### Looking for the right Fermi velocity among crystals of space group I4/mmm

Goal: find, among 12 crystals of space group I4/mmm, a crystal with a Fermi velocity of 12.192 ×10⁵ m/s, within 0.400 ×10⁵ m/s. We run LDA (VWN) in FLEUR on one candidate at a time. For the structures, we started from ones relaxed with PBEsol. We already have the mean atomic mass for every candidate, listed below.

```
candidate	mean atomic mass (u)
InHg3	179.1
ScAg2	86.9
GaHg3	167.9
TiH2	16.6
YAu2	160.9
VPt3	159.0
AlHg3	157.2
TiAl3	32.2
Ti2Pd	67.4
InPd3	108.5
Co2NiPt	92.9
MoGe2	80.4
```

So to pick the next candidate, we lean on what earlier results show for crystals of space group I4/mmm: those with a higher mean atomic mass mostly have a higher Fermi velocity.

The first candidate is MoGe2, which gives 4.005 ×10⁵ m/s. This is too low. A crystal with a higher mean atomic mass is next. This is InHg3, with a mean atomic mass of 179.1 u. It gives 12.038 ×10⁵ m/s. That's within the tolerance of the target, so we have found our crystal.